### Tuning the density of HfMn6Sn6 (P6/mmm) through the biaxial strain in the (0001) plane

For HfMn6Sn6 (P6/mmm), I determine with PBE calculations in VASP 6.6.1 the biaxial strain in the (0001) plane at which the density comes to 8.97 g/cm³ within 0.02 g/cm³. Only the settings -1.5, -0.75, 0, +0.75 and +1.5 % could be computed, so the answer has to be chosen from among them.

A first calculation at -1.5 % results in 9.19 g/cm³. At this point my result was too high. It is known that stretching a crystal usually lowers its density, so the next setting I chose was -0.75 %, and it yielded 9.08 g/cm³.

Drawing a straight line through the two most recent results, I place the target at about 0.00 %. The calculation at 0 %, the closest setting available, yields 8.98 g/cm³. This matches the target of 8.97 g/cm³ within the tolerance, so I stopped the search after three runs.